## Zn2CuAuGe2 (R3m) and the strain along [0001] under uniaxial stress needed for a target volume per atom

To find where the volume per atom of Zn2CuAuGe2 (R3m) comes to 17.808 Å³, within 0.006 Å³, we vary the strain along [0001] under uniaxial stress and calculate each setting with PET-OMat-S in UPET 0.3.1. Only the settings -3, -2, -1 and 0 % are available for calculation.

At 0 %, the calculation returns 17.840 Å³. The current value is too high. It is known that stretching a crystal usually gives it more volume, so the search shifts to −2 % and finds 17.771 Å³. A linear estimate places the target around −0.9 %. We take the nearest setting, −1 %, and obtain 17.811 Å³. This one is within the tolerance, and the search finishes.

The table that follows brings the runs together in the order in which we performed them.

```
strain (%)  volume per atom (Å³)
0                         17.840
−2                        17.771
−1                        17.811
```